For a set of 9 crystals of two elements, the task is to find one with a mean nearest-neighbour distance of 2.618 Å, within 0.020 Å. Candidates are calculated one by one with PBE in CP2K 2026.2.

Each candidate's mean atomic mass is known in advance and is given in the following table.

\begin{tabular}{lrr}
\hline
candidate & structure & mean atomic mass (u) \\
\hline
Nb3W & R-3m & 115.64 \\
Ru2W & I4/mmm & 128.66 \\
SiGe2 & Imm2 & 57.78 \\
GaPt3 & Cu3Au type & 163.74 \\
SiSn7 & P3m1 & 107.38 \\
Ti2N & I4\_1/amd & 36.58 \\
Al3Au & P6\_3/mmc & 69.48 \\
HfPt & CsCl type & 186.79 \\
YAg2 & I4/mmm & 101.55 \\
\hline
\end{tabular}

Earlier results for crystals of two elements show that those with a higher mean atomic mass mostly have a larger mean nearest-neighbour distance. This was used to guide the choice of the next candidate.

For the first candidate, Ti2N, the result is 2.053 Å. Since the value is too low, the next candidate is Ru2W, with a higher mean atomic mass of 128.66 u. Its result is 2.615 Å. This crystal is therefore the one the search was looking for.